We seek, among 14 crystals of space group P3m1, a crystal whose band gap is 2.38 eV to within 0.09 eV. Each candidate is calculated in turn using G0W0@PBE in ABINIT 10.8.3. Before the calculations, each structure was relaxed using PBEsol. The mean atomic mass is already known for each candidate:

| candidate | mean atomic mass (u) |
|---|---|
| AlBP2 | 24.9 |
| AlIn2Sb3 | 103.7 |
| ScAlN2 | 25.0 |
| Cd3SeS2 | 80.1 |
| HgPbSe2 | 141.4 |
| ScBN2 | 20.9 |
| CaZn2O3 | 36.5 |
| ScGaN2 | 35.7 |
| Cd2HgS3 | 86.9 |
| HgPb2SeS2 | 126.3 |
| Al2InAsP2 | 50.9 |
| Ba2SbI | 130.8 |
| SrAlSiH | 35.9 |
| Zn2SeS | 60.4 |

Earlier results for crystals of space group P3m1 show that those with a higher mean atomic mass mostly have a smaller band gap. This guides the choice of the next candidate.

The first candidate is HgPb2SeS2. Its band gap comes out as 0.60 eV. The result falls short of the target. We therefore choose Al2InAsP2, whose mean atomic mass is lower (50.9 u), and obtain 1.94 eV. Drawing a straight line through the last two points gives a target mean atomic mass of about 26.1 u. The candidate closest to this is ScAlN2, with 25.0 u. It yields 4.10 eV. Linear estimate from the last two points: a mean atomic mass of about 45.6 u. The closest remaining candidate is CaZn2O3, at 36.5 u, which gives 2.33 eV. This crystal is the one sought, and the search ends.